Among 8 crystals with the half-Heusler structure, we seek one whose elastic constant C11 equals 37 GPa within 2 GPa. The elastic constant C11 is computed with PBEsol in SIESTA 5.4.2, for a single candidate per run. Earlier calculations already give the formation energy for every candidate. These values are collected in the following table.

| candidate | formation energy (eV/atom) |
|---|---|
| TiPtGe | -0.86 |
| LiPbBi | -0.12 |
| HfPtSi | -1.03 |
| HfCoSi | -0.61 |
| TiAlAu | -0.41 |
| HfAlAu | -0.51 |
| ZrAlAu | -0.55 |
| HfAlCu | -0.25 |

Earlier results for crystals with the half-Heusler structure show that those with a higher formation energy mostly have a lower elastic constant C11. This guides the choice of the next candidate. Run 1: TiAlAu, which gives 187 GPa. Too high. The next candidate should have a higher formation energy, so we take LiPbBi, whose formation energy is -0.12 eV/atom. Result: 36 GPa. This crystal is therefore the one we were looking for, and the search ends after two runs.